Finding the biaxial strain in the (001) plane that gives TaTlCu2S4 (Ama2) a desired volume per atom

Here the question is at which biaxial strain in the (001) plane the volume per atom of TaTlCu2S4 (Ama2) comes to 21.947 Å³ (within 0.100 Å³). Calculations with PBEsol in GPAW 26.7.0 provide the answer. Runs are available at -2.4, -1.2, 0, +1.2 and +2.4 % and at no other settings.

Our first calculation was done at 0 %. It yields 22.383 Å³. The value so far is too high. Since stretching a crystal usually gives it more volume, the next run moved to −2.4 %, which gave 21.482 Å³.

From a straight line through the last pair of results, the target should be reached near −1.2 %. The nearest setting available to us is −1.2 %, and it yields 21.928 Å³. That result lies within the tolerance, and no further runs were needed. The search took three runs in total.